We want to find the biaxial strain in the (001) plane at which the in-plane stress of ZrTi5N6 (C2/m) reaches −5.425 GPa, within 1.000 GPa. To answer this, we run PBE calculations in VASP 6.6.1. Only the following settings can be computed: -2, -1, +1 and +2 %.

We start with −2 % and obtain −10.840 GPa.

The result is too low. Physics helps with the next choice here: more stretching needs more tensile stress. Following this, we move to +1 %, which gives 4.840 GPa.

Fitting a straight line to the last two points, we expect the target at roughly −1.0 %. The closest available choice, −1 %, yields −5.224 GPa.

With this, the target of −5.425 GPa is met within the tolerance, and we stop.

The table below lists all the runs described above, in the order in which they were carried out.

| strain (%) | in-plane stress (GPa) |
|---|---|
| −2 | −10.840 |
| 1 | 4.840 |
| −1 | −5.224 |